The task is to find the biaxial strain in the (100) plane at which LiRh3 (Imm2) has a volume per atom of 13.288 Å³, to within 0.030 Å³. The calculations use PET-MAD-S 1.6 in UPET 0.3.1. Our choice is restricted to -1.6, -0.8, 0, +0.8 and +1.6 %, because these are the only settings at which a run can be done.

The first run, at 0 %, gives 13.209 Å³. The value so far is too low. Since stretching a crystal usually gives it more volume, the next run uses +1.6 %, which gives 13.501 Å³. Fitting a straight line through the last two results gives about +0.43 %. The next run is at +0.8 %, as close as we can get, and it gives 13.353 Å³. The target of 13.288 Å³ falls between the results for 0 % and +0.8 %, but both miss it by more than the tolerance. Of the two, +0.8 % is closer, giving 13.353 Å³. Interpolating linearly between them, we would reach 13.288 Å³ at about +0.44 %.